Search over strain along [111] under uniaxial stress for a target volume per atom of Li2Te (antifluorite)

At which strain along [111] under uniaxial stress does the volume per atom of Li2Te (antifluorite) come to 22.503 Å³, to within 0.030 Å³? Calculations with PBEsol in Quantum ESPRESSO are used to find out. Calculations are available only at the following settings: -1.2, 0, +1.2 and +2.4 %.

Run 1 at 0 % gives 22.338 Å³. The current result is too low. Since stretching a crystal usually gives it more volume, the next run uses +1.2 %, on the side this indicates. It gives 22.506 Å³.

This is within the tolerance, and the search ends. An interpolation between the runs places the exact value of 22.503 Å³ near +1.18 %.